We ask at which strain along [100] under uniaxial stress the volume per atom of TaVO5 (Cm) reaches 12.95 Å³, within 0.01 Å³, and answer this with PBEsol calculations in VASP. Calculations are available only at the following settings: 0, +1.5, +3 and +4.5 %.

We begin at 0 %, where the calculation yields 12.90 Å³. The current value is too low, and the physics offers a clear guide here: stretching a crystal usually gives it more volume. Following this, the search turns to +1.5 %, where the value is 12.95 Å³. That result is close enough to the target, so no further runs are needed. In total the search took two runs.